## Locating a wanted maximum zone-centre phonon frequency without LO shift among crystals that contain zinc

This entry identifies which of 9 crystals that contain zinc has a maximum zone-centre phonon frequency without LO shift of 302.0 cm⁻¹, within 20.0 cm⁻¹. It calculates the maximum zone-centre phonon frequency without LO shift for one candidate at a time with SevenNet-0+D3(BJ) in SevenNet.

The table below lists the bulk modulus for each candidate, taken from earlier calculations.

```
candidate	bulk modulus (GPa)
ZnHg2Se3 (C2)	32.10
ZnAl2Se2S2 (Cmm2)	50.49
MgZn2CdO4 (P3m1)	119.34
Zn2GeSnO6 (R3)	160.36
ZnGeN2 (R3m)	162.53
ZnIn2Se2S2 (Cmm2)	38.44
ZnGa2Se2S2 (Cmm2)	47.87
ZnBe2Cd3O6 (P1)	121.59
ZnCdCl4 (P2/m)	20.74
```

The search relies on a trend from earlier results for crystals that contain zinc: where the bulk modulus is higher, the maximum zone-centre phonon frequency without LO shift is mostly higher as well. The search starts with MgZn2CdO4, whose maximum zone-centre phonon frequency without LO shift comes out at 588.6 cm⁻¹. Too high. A candidate with a lower bulk modulus follows, namely ZnGa2Se2S2 at 47.87 GPa, and yields 301.6 cm⁻¹. This crystal meets the target of 302.0 cm⁻¹, so no further candidate follows.